We sought the biaxial strain in the plane normal to [001] at which the minimum direct gap of PbTiO3 (P4mm) reaches 3.31 eV to within 0.03 eV, using r2SCAN calculations in the unnamed code. Runs are available at -0.61, 0, +0.36 and +1.67 % and at no other settings.

An initial calculation at 0 % returned 3.16 eV. The value is too low, and one point alone does not indicate the direction of the trend. A second run at +1.67 % gave 2.70 eV.

A linear estimate based on the last two runs places the target near -0.54 %. We therefore calculated at -0.61 %, the closest available setting, and obtained 3.29 eV. With this value inside the tolerance, the search was concluded.